Calculations with PBEsol in VASP, performed for one candidate at a time, were used to find which of 12 point defects in crystals that contain aluminium has a substitution energy of 6.6 eV, within 0.2 eV.

For each candidate, the table below lists the distance to the site's neighbours from earlier calculations.

| candidate | crystal structure | defect | mean distance to neighbours (Å) |
|---|---|---|---|
| Al3BAs2P2 | P3m1 | Zn-doped, cell of 32 atoms | 2.296 |
| Ba2AlSbO6 | Fm-3m | Zn-doped, cell of 40 atoms | 2.059 |
| Al3Pd2 | C2/m | Ag-doped, −1.5% biaxial strain in the (11-20) plane, cell of 30 atoms | 2.706 |
| GaAl3N4 | Pm-3m | Zn-doped, cell of 32 atoms | 2.082 |
| Ga3AlN4 | P-43m | Mg-doped, cell of 32 atoms | 2.040 |
| Al6CuPt | P4/mmm | In-doped, cell of 32 atoms | 2.934 |
| Mg2AlIN2 | I-4m2 | Ga-doped, cell of 30 atoms | 1.997 |
| TaNbAl6 | Cmmm | Cd-doped, cell of 32 atoms | 2.846 |
| AlGa4Sb5 | Cm | P-doped, cell of 30 atoms | 2.414 |
| KAlSiO4 | P6_3 | Sb-doped, cell of 42 atoms | 1.954 |
| GaAlAs2 | P3m1 | Mg-doped, cell of 32 atoms | 2.538 |
| AlGaIn4As2P4 | C222 | Sn-doped, cell of 24 atoms | 2.727 |

The choice of the next candidate was based on earlier results for point defects in crystals that contain aluminium, in which a larger distance to the site's neighbours mostly accompanies a lower substitution energy. We began with In-doped Al6CuPt, whose substitution energy comes out as 0.6 eV. Being too low, the value calls for a smaller distance to the site's neighbours. For Ga-doped Mg2AlIN2, with 1.997 Å, the result is 2.1 eV. The result falls short of the target. Moving to a smaller distance to the site's neighbours, we calculated Sb-doped KAlSiO4 (1.954 Å) and obtained 6.6 eV. The target is reached for Sb-doped KAlSiO4, at 6.6 eV, after three runs in total.